**Search over biaxial strain in the (001) plane for a target density of ZnPt (P4/mmm)**

The density of ZnPt (P4/mmm) was to be brought to 15.02 g/cm³, within 0.02 g/cm³, by choice of the biaxial strain in the (001) plane. The runs used PBE in VASP. Runs were possible only at the following settings: -3.6, -2.4, -1.2 and 0 %.

The search began at 0 %, which gave 14.79 g/cm³.

So far the value had been too low. It is known that stretching a crystal usually lowers its density. On that basis -2.4 % was chosen next, and it gave 15.02 g/cm³. The result fell within the tolerance, and no further runs were needed.